This entry seeks the biaxial strain in the (001) plane at which TiNbSiGe (Pmm2) has a density of 6.195 g/cm³. A deviation of 0.010 g/cm³ is accepted. The runs use r2SCAN in VASP. Runs are available only at the following settings: -2, -1, 0, +1 and +2 %.

The first run, at 0 %, gives 6.334 g/cm³. The result up to now is too high. The relevant fact is that stretching a crystal usually lowers its density. This points toward +1 %. At +1 % the value is 6.264 g/cm³. Drawing a straight line through the last two results gives about +2.0 %. The closest setting available is +2 %. It yields 6.200 g/cm³. The result matches the target of 6.195 g/cm³ within the tolerance. The search stops after three runs.